### Finding the biaxial strain in the (110) plane that gives SrF2 (fluorite) a chosen density

This section describes a search for the biaxial strain in the (110) plane that brings the density of SrF2 (fluorite) to 4.45 g/cm³, within a tolerance of 0.01 g/cm³. All runs used PBEsol in Quantum ESPRESSO 7.5. Runs could be performed only at -1.6, -0.8, 0, +0.8 and +1.6 %.

We started at 0 %, which gives 4.37 g/cm³. Our value is too low. We know that stretching a crystal usually lowers its density, so the next setting to try is −1.6 %, and it yields 4.45 g/cm³. This is within the tolerance of the target, and the search ends here.